**Selecting among crystals of four elements by effective hole mass**

Goal: an effective hole mass of 0.38 mₑ, within 0.05 mₑ, among 9 crystals of four elements. Candidates are run singly with PBEsol in VASP. Earlier calculations give the minimum direct gap for each candidate:

| candidate | structure | minimum direct gap (eV) |
|---|---|---|
| Al2Ga3Sb3P2 | Cm | 0.35 |
| Hf2SiGeO8 | P3m1 | 3.77 |
| K3NaTe2O8 | P-3m1 | 2.47 |
| KLaHf2O6 | I-42m | 4.09 |
| Al8Sb4AsP3 | R3m | 0.34 |
| B5Sb2AsN2 | C2 | 0.80 |
| Si2GeSn3N8 | Cm | 1.13 |
| KZnInH6 | P-6m2 | 1.64 |
| Ca3NbAlO7 | I4mm | 1.05 |

Earlier results for crystals of four elements mostly pair a larger minimum direct gap with a larger effective hole mass. The next candidate is chosen on that basis.

Candidate one, B5Sb2AsN2, yields 0.76 mₑ. The value is too high. Al8Sb4AsP3, whose minimum direct gap is smaller at 0.34 eV, gives 0.22 mₑ. Linear estimate: minimum direct gap near 0.48 eV. The nearest remaining candidate, Al2Ga3Sb3P2 at 0.35 eV, gives 0.24 mₑ. The search rule, applied to the data collected, narrows the required minimum direct gap to between 0.35 eV and 0.80 eV. None of the candidates still untested lies inside these limits. Al2Ga3Sb3P2 came closest, with 0.24 mₑ. The search is therefore stopped without a crystal that meets the target of 0.38 mₑ.